Target band gap of MgF2 (rutile) and the corresponding pressure

The task is to find the pressure at which the band gap of MgF2 (rutile) reaches 7.794 eV, to within 0.030 eV. Calculations with PW91 in FLEUR are used to answer it. Before these calculations, all structures had been relaxed using r2SCAN. Calculations can only be run at the following settings: 0, 2.5, 5, 7.5 and 10 GPa.

A first calculation at 0 GPa yields 7.253 eV. The initial run was made at a limit of the range, and its value is below the target. With only one side left to explore, the next run is 2.5 GPa. The result is 7.401 eV. On a linear estimate the target lies at roughly 9.1 GPa, so the next run was at 10 GPa. It gives 7.794 eV. That lies within tolerance, and no further runs are needed.